We searched for the share of Zn replaced by Mg that brought the density of Zn4Cd4Te5Se3 (Pm) to 5.00 g/cm³, within 0.05 g/cm³, using PBEsol calculations performed with VASP. The grid of settings comprised 0, 25, 50, 75 and 100 % only.

The first run, at 50 %, gave 5.22 g/cm³. Since the value was above the target and one run gave no indication of direction, a second calculation was performed at 75 %, yielding 4.97 g/cm³. With this result inside the tolerance, the search ended.